The task is to find the share of Li replaced by Na at which LiCl (rock salt) has a lattice parameter a of 5.42 Å, to within 0.03 Å. The calculations use PBE+D4 in CP2K 2026.2. Our choice is restricted to 0, 25, 50, 75 and 100 %, because these are the only settings at which a run can be done.

We start at 25 % and obtain 5.28 Å. That is too low, and from a single run we cannot tell which way to go. A second run at 0 % gives 5.10 Å. The linear estimate from the two latest results is about 44 %. The closest setting to that is 50 %, which gives 5.43 Å. With this, we are within the tolerance of the target, and no further runs are needed.